The in-plane stress of TiO2 (P4_2/mnm) is to be brought to −3.153 GPa, within 0.600 GPa. The required biaxial strain in the (001) plane is found by runs with r2SCAN, done in VASP 6.6.1. No settings other than -1.5, -0.75, +0.75 and +1.5 % can be used for the runs.

First, −1.5 % is tried. It gives −6.083 GPa. The present value is too low. The side to search is set by a known relation: more stretching needs more tensile stress. Accordingly +0.75 % is used. It yields 2.819 GPa. A straight line through the last two results points to about −0.76 %. The closest available setting, −0.75 %, gives −2.956 GPa. The target of −3.153 GPa is therefore reached within the tolerance. The search stops here.